At what pressure does the volume per atom of WO3 (P4/ncc) reach 14.35 Å³, within 0.06 Å³? Calculations with PET-OMat-S in UPET answer this. Only 0, 2, 4 and 8 GPa are open to calculation.

The first setting tried is 2 GPa. It yields 13.93 Å³.

So far the result is too low. We know that pressure lowers the volume per atom. That points to 0 GPa, which gives 14.33 Å³.

The target is 14.35 Å³, and this result lies within the tolerance. We stop here.